## Crystals that contain boron: screening by density of states near the Fermi level

Using LDA in ABINIT, candidates from 9 crystals that contain boron are calculated one after the other until one has a density of states near the Fermi level within 0.02 states/eV per atom of 0.50 states/eV per atom. Known volumes per atom of the candidates, taken from earlier calculations:

| candidate | structure | volume per atom (Å³) |
|---|---|---|
| Mn2B | I4/mcm | 8.302 |
| Mg3PbB | Pm-3m | 19.202 |
| Ni2B | I4/mcm | 8.251 |
| Hf3PbB | Pm-3m | 18.426 |
| YB2 | P6/mmm | 11.573 |
| Ti3PbB | Pm-3m | 15.492 |
| Cr2B | I4/mcm | 8.925 |
| In3BSb4 | P-43m | 28.818 |
| WB | WC type | 11.048 |

For crystals that contain boron, past results show a larger volume per atom usually together with a lower density of states near the Fermi level. Candidates are picked accordingly.

The search starts with Cr2B, whose density of states near the Fermi level comes out at 0.85 states/eV per atom. With the value too high, Hf3PbB comes next for its larger volume per atom of 18.426 Å³, and it gives 0.53 states/eV per atom. The linear estimate from the last two results is a volume per atom of about 19.317 Å³. Of the crystals left, Mg3PbB, at 19.202 Å³, is nearest, and it gives 0.50 states/eV per atom. That matches the target within tolerance, and the search ends with this crystal.